Biaxial strain in the (0001) plane as a handle on the band gap of GaAlN2 (P3m1)

Here's a search for the biaxial strain in the (0001) plane at which GaAlN2 (P3m1) has a band gap of 4.112 eV (tolerance 0.007 eV). All runs are HSE06, done in PySCF. The structures themselves come from an earlier relaxation with PBEsol, not with the method used here. Runs are limited to -1, -0.5, 0, +0.5 and +1 %, and no other settings are available.

Starting at 0 %, the result is 4.130 eV. The value is above the target, but a single run doesn't show the direction. A second run at -1 % gives 4.191 eV. A straight line through the last two runs hits the target at about +0.30 %. The nearest setting available is +0.5 %, which gives 4.093 eV. So the search ends without a match. The results for 0 % and +0.5 % bracket 4.112 eV, but both are outside the tolerance. The nearest is 0 % at 4.130 eV, and a linear interpolation suggests the target would be reached at about +0.24 %.